Task: find which of 11 crystals that contain hafnium has a volume per atom of 23.444 Å³, within 0.200 Å³. Volume per atom calculated one candidate at a time with rev-vdW-DF2 in Quantum ESPRESSO 7.5. Mean atomic mass is available for every candidate:

```
candidate	mean atomic mass (u)
Hf2PtSn2Se10 (P3m1)	105.28
Hf2PtSn2S10 (P3m1)	74.01
HfSeS (P3m1)	96.51
HfWSe4 (Cm)	113.04
ZrHfSeS3 (P3m1)	74.14
ZrHfTe2Se2 (P-3m1)	113.81
Hf3TaTe6Se2 (P3m1)	136.66
ZrHfTa2Se8 (P2/m)	105.28
Hf2PtSn2Te10 (P3m1)	137.70
HfPtTe2S2 (Pm)	115.48
ZrHfS4 (P-3m1)	66.33
```

Previous results for crystals that contain hafnium: higher mean atomic mass, mostly larger volume per atom. Used to order the candidates. Start with HfPtTe2S2: 24.241 Å³. Above target. The next candidate, ZrHfTa2Se8, has a lower mean atomic mass of 105.28 u and returns 23.268 Å³. That meets the target of 23.444 Å³, so this crystal is the one looked for. Stopped after two runs.